**Which strain along [010] under uniaxial stress gives TiTa2Nb3C6 (Pm) the wanted mean nearest-neighbour distance**

At what strain along [010] under uniaxial stress does the mean nearest-neighbour distance of TiTa2Nb3C6 (Pm) reach 2.2064 Å, within 0.0006 Å? Calculations with r2SCAN in VASP 6.6.1 answer this. Runs are available only at -3.6, -2.4, -1.2 and 0 %.

Starting at 0 % gives a value of 2.2079 Å.

The last result was too high. The choice of the next setting follows from the fact that stretching a crystal usually moves its atoms apart. That setting is -1.2 %. It yields 2.2064 Å.

This is within the tolerance of the target. The search ends.